### Adjusting the density of TaW2MoN4 (P-3m1) by varying the biaxial strain in the (0001) plane

Which biaxial strain in the (0001) plane brings the density of TaW2MoN4 (P-3m1) to 14.44 g/cm³, within 0.03 g/cm³, was established by successive MACE-MPA-0 calculations with MACE. Only the settings -2.4, -1.6, -0.8 and 0 % can be examined, as the runs are restricted to these values.

A first run at −1.6 % produces 14.51 g/cm³.

It is known that stretching a crystal usually lowers its density. As the result so far was too high, the search continued with −0.8 %, yielding 14.35 g/cm³. Although the target of 14.44 g/cm³ lies between the values obtained at the neighbouring settings −1.6 % and −0.8 %, neither value is within the tolerance, so the search found no setting. The nearest result, 14.51 g/cm³, belongs to −1.6 %, and interpolating along a straight line gives about −1.25 % as the point where the target would be reached.